Among 12 crystals that contain chromium, I searched for one with a volume per atom within 0.4 Å³ of 14.0 Å³, calculating the candidates one at a time with PBE in VASP 6.6.1. Below, each candidate is listed with its known mean atomic mass.

```
candidate              mean atomic mass (u)
Cr3In2Fe3 (P-6m2)                      69.1
SmCr4Cd8 (I4/mmm)                      96.7
PrCr2B2 (Fddd)                         53.3
Zr9Cr3NiMo (P6_3/mmc)                  80.8
Tm5Cr21B4 (P6/mmm)                     66.0
TiTa2CrN4 (P3m1)                       64.7
SrCr2Ga2 (F222)                        66.2
ZrCrMo4N6 (P3m1)                       50.9
Cr21Mo2C6 (Fm-3m)                      46.8
Zr2Cr3Ru (P6_3/mmc)                    73.3
Cr5Tl2Sn (F222)                        98.4
Mn2Cr2C (P4/mmm)                       45.2
```

Among crystals that contain chromium, earlier results show that those with a higher mean atomic mass mostly have a larger volume per atom. I used this to guide the choice.

A first run for ZrCrMo4N6 gives 10.2 Å³.

Too low, so I looked for a higher mean atomic mass and took SrCr2Ga2 (66.2 u). The result is 22.6 Å³.

A straight line through the last two results puts the target at a mean atomic mass of about 55.6 u. Of the remaining candidates, PrCr2B2 comes closest (53.3 u), and it gives 14.2 Å³.

I therefore take this crystal as the answer to the search, after three runs in total.